I looked for the biaxial strain in the (001) plane at which the mean nearest-neighbour distance of ZnS (zinc blende) comes to 2.3524 Å, within 0.0010 Å, using PBE in VASP. We can only run the calculations at -3, -2, -1 and 0 %.

The first run, at 0 %, gives 2.3591 Å.

The value so far is too high. Since stretching a crystal usually moves its atoms apart, the next run was -1 %, which gave 2.3524 Å. This meets the target of 2.3524 Å within the tolerance, and the search stops after two runs.